Picking a crystal by its shear modulus from crystals of space group Pa-3

Which of 13 crystals of space group Pa-3 has a shear modulus of 150 GPa, within 5 GPa? The shear modulus is calculated with PET-OMAD-S in UPET 0.3.1, one candidate at a time.

For every candidate, the mean nearest-neighbour distance is already available from previous calculations and is listed below.

```
candidate	mean nearest-neighbour distance (Å)
MgTe2	2.8257
GeO2	1.9247
CuS2	2.1598
SiP2	2.2321
CuSe2	2.4195
SiAs2	2.4563
SiSb2	2.7487
SiO2	1.8205
FeS2	2.2035
InAs	2.6252
HgSe2	2.5123
OsSe2	2.4646
RuS2	2.2424
```

The mean nearest-neighbour distance serves as a guide here, since earlier results for crystals of space group Pa-3 show that a larger mean nearest-neighbour distance mostly comes with a lower shear modulus.

1. First run: FeS2, giving 129 GPa.
2. The result is below the target. We move to a smaller mean nearest-neighbour distance and take CuS2 (2.1598 Å), which gives 30 GPa.
3. CuS2 gives a result further from the target than its mean nearest-neighbour distance would suggest. The mean nearest-neighbour distance is not all that counts, and the search goes on. Since that is too low, SiO2, with a smaller mean nearest-neighbour distance of 1.8205 Å, is next. Result: 222 GPa.
4. Linear estimate: mean nearest-neighbour distance ≈ 1.9477 Å. Closest remaining candidate: GeO2, at 1.9247 Å. Result: 151 GPa.

This is the crystal that was looked for. Total: four runs.